# Selection among crystals with the wurtzite structure by lattice parameter a

To identify which of 10 crystals with the wurtzite structure has a lattice parameter a of 3.7449 Å within 0.0400 Å, we compute the lattice parameter a of individual candidates sequentially with PBEsol+D3 in GPAW.

The table below lists the previously known mean atomic mass of each candidate.

| candidate | mean atomic mass (u) |
|---|---|
| InSb | 118.3 |
| ZnTe | 96.5 |
| LiBr | 43.4 |
| AlN | 20.5 |
| BeSe | 44.0 |
| MgSe | 51.6 |
| InN | 64.4 |
| ZnS | 48.7 |
| GaAs | 72.3 |
| GaN | 41.9 |

The choice of the next candidate is informed by earlier results for crystals with the wurtzite structure, in which the lattice parameter a tends to be larger where the mean atomic mass is higher. Calculation of the lattice parameter a of BeSe, the first candidate, gives 3.5993 Å. This result is too low, so a crystal with a higher mean atomic mass is chosen next: ZnS, with a mean atomic mass of 48.7 u. It gives 3.7485 Å. This crystal is therefore the one sought, and the search ends after two runs.